Target: a volume per atom of 20.64 Å³ for MgSe (rock salt), with a tolerance of 0.02 Å³. The setting to vary is the strain along [001] under uniaxial stress, and the calculations use LDA in CP2K 2026.2. The settings available for the runs are 0, +1.2, +2.4 and +3.6 %, and no others.

Run one is at 0 %. It gives 20.16 Å³.

Because stretching a crystal usually gives it more volume and the current value is too low, the next setting to try is +2.4 %. This yields 20.47 Å³.

The linear estimate from the last two runs puts the target near +3.7 %. We run at +3.6 %, the closest setting available, and get 20.63 Å³.

This is within the tolerance, so the search ends here.